We look for the pressure that gives ScNi (CsCl type) a maximum zone-centre phonon frequency without LO shift of 223.77 cm⁻¹, within 2.00 cm⁻¹, using PBEsol calculations in VASP 6.6.1. The available runs cover 0, 4, 8 and 12 GPa and nothing in between.

Starting from 0 GPa, the calculation gives 200.37 cm⁻¹. With the first run at an extreme setting already falling short, the search can move in one direction only. It continues with 4 GPa and obtains 212.53 cm⁻¹.

Treating the change between the last two runs as linear, we expect the target near 7.7 GPa. The run at 8 GPa, the nearest available, gives 223.44 cm⁻¹. The value meets the target of 223.77 cm⁻¹ within the tolerance. The search is complete after three runs.

Here are all the runs from this search, in the order they were carried out.

```
pressure (GPa),"max. phonon at Γ, no LO shift (cm⁻¹)"
0,200.37
4,212.53
8,223.44
```